**Candidates among crystals of space group Cmcm for a set mean nearest-neighbour distance**

Which of 11 crystals of space group Cmcm has a mean nearest-neighbour distance of 3.09 Å, within 0.04 Å? The mean nearest-neighbour distance is calculated for one candidate at a time with PET-OMat-S in UPET.

Known values of mean atomic mass for all candidates:

```
candidate  mean atomic mass (u)
CoHO2                      23.0
CsInCl2                    79.7
CoRu                       80.0
AlCu2                      51.4
Zr2HfN3                    67.2
Nb3Ru                      94.9
CsCu2Br3                   83.3
Na2LiTe3                   72.6
NdAl2Ni                    64.2
ZrPbH3                     60.3
Sb3N5                      54.4
```

Among crystals of space group Cmcm, a higher mean atomic mass has mostly gone with a larger mean nearest-neighbour distance in earlier results, and the search uses this.

The first candidate is AlCu2, with a mean nearest-neighbour distance of 2.55 Å. The value is too low. Moving to a higher mean atomic mass, we take Na2LiTe3, whose mean atomic mass is 72.6 u, and obtain 3.10 Å. With this result, the crystal fits the target of 3.09 Å, and no further candidates are needed. The search took two runs.